## Searching films with (11-20) faces that contain carbon for a chosen electron affinity

Using Quantum ESPRESSO with PBE, the electron affinity is calculated for one candidate at a time, to find which of 14 films with (11-20) faces that contain carbon has a value of 2.86 eV, within 0.08 eV. Earlier calculations give the band gap for every candidate, as shown in the following table.

| candidate | crystal structure | film | band gap (eV) |
|---|---|---|---|
| Si3SnC4(11-20) | R3m | 6.4 Å | 0.5 |
| SiC(11-20) | P-6m2 | 6.2 Å | 0.8 |
| LiBC(11-20) | P6_3/mmc | 5.5 Å | 0.8 |
| HfSiC2(11-20) | P3m1 | 6.6 Å | 1.0 |
| SiGeC(11-20) | P3m1 | 10.0 Å | 0.2 |
| K2PdC2(11-20) | P-3m1 | 10.4 Å | 1.2 |
| SiPbC2(11-20) | P6_3mc | 3.4 Å | 0.5 |
| Si5C(11-20) | P3m1 | 3.6 Å | 0.6 |
| Al4TeSeC2(11-20) | – | 7 Å, Se at the surface | 0.9 |
| VTlC2(11-20) | R3m | 5.2 Å | 0.2 |
| BaCd2TeC(11-20) | P3m1 | 4.4 Å | 0.7 |
| Al2TeC(11-20) | – | 7 Å, Te at the surface | 0.8 |
| Si2GeC(11-20) | P3m1 | 8.7 Å | 0.0 |
| Li3LaSeC(11-20) | P3m1 | 4.0 Å | 0.5 |

Earlier results for films with (11-20) faces that contain carbon show that those with a larger band gap mostly have a lower value of the electron affinity. This was used to guide the choice of candidates.

The first calculation is for LiBC(11-20) and gives 3.37 eV.

The result lies above the target, so HfSiC2(11-20) is tried next, as its band gap is larger (1.0 eV). It gives 2.86 eV.

This is within the tolerance of the target, so this crystal is the one that was looked for.